## Tuning the density of SnC (P6_3mc) by strain along [11-20] under uniaxial stress

At what strain along [11-20] under uniaxial stress does SnC (P6_3mc) have a density of 6.53 g/cm³, within 0.01 g/cm³? Calculations with optB88-vdW in CP2K 2026.2 answer this. Of all possible settings, only -1.6, -0.8, 0, +0.8 and +1.6 % are covered by calculations.

At 0 %, the starting point, the result is 6.46 g/cm³.

So far the result is too low, and stretching a crystal usually lowers its density. The search therefore moves to -1.6 %, which gives 6.53 g/cm³. The search is complete after two runs, since the result lies within the tolerance.